## A crystal with a set volume per atom among crystals that contain magnesium

Which of 9 crystals that contain magnesium has a volume per atom of 11.3 Å³, within 0.5 Å³? The volume per atom is calculated for one candidate at a time, with PBEsol in VASP.

Known mean atomic mass of each candidate:

| candidate | mean atomic mass (u) |
|---|---|
| Mg5Cd3 (Pmm2) | 57 |
| Sr2MgSO6 (Fm-3m) | 33 |
| MgZn3Cd2O6 (R3) | 45 |
| Mg2ZrGeO6 (R3) | 31 |
| Mg8Ge3Sn (Pm-3m) | 44 |
| MgZrO3 (Cmcm) | 33 |
| MgCu4O5 (I-4) | 36 |
| LuMg3 (Cu3Au type) | 62 |
| Mg8GeSn3 (Pm-3m) | 52 |

The search relies on earlier results for crystals that contain magnesium. In these, the volume per atom is mostly larger where the mean atomic mass is higher. Starting candidate: Mg2ZrGeO6, with 10.6 Å³. Too low. So the next pick has a higher mean atomic mass. Sr2MgSO6, with 33 u, gives 10.6 Å³. The value is too low, so the search moves to a higher mean atomic mass. MgCu4O5 has 36 u, and its result is 11.2 Å³. This crystal fits. The search is complete after three runs.